The task is to identify which of 12 crystals that contain indium has an effective electron mass of 0.134 mₑ within 0.030 mₑ. Candidates are calculated one after another with r2SCAN, using the unnamed plane-wave code.

For each candidate, the band gap has been obtained in earlier calculations. These values are collected in the table below.

| candidate | structure | band gap (eV) |
|---|---|---|
| VInO4 | Cmmm | 0.9 |
| AlInAs2 | I-42d | 1.3 |
| AlGaInAsP2 | Cm | 1.4 |
| LuYIn2O6 | Imm2 | 2.7 |
| AlGa2In3P6 | P31m | 1.4 |
| In2HgS4 | P-42m | 1.5 |
| TaInO4 | Cmmm | 3.0 |
| GaInGeO4 | R3m | 1.6 |
| LiInS2 | I-42d | 2.7 |
| AlGaIn2O6 | Pm | 2.5 |
| AlGaIn4N6 | Cm | 0.8 |
| GaInC3N6 | R3c | 2.5 |

The choice of the next candidate was guided by earlier results for crystals that contain indium, according to which the effective electron mass mostly rises with the band gap.

The first candidate is AlInAs2, for which an effective electron mass of 0.082 mₑ is obtained. This result is too low, so a crystal with a larger band gap is taken next: AlGaInAsP2, with a band gap of 1.4 eV. It gives 0.146 mₑ. As this value lies within the tolerance of the target, the search among the crystals was concluded with this candidate.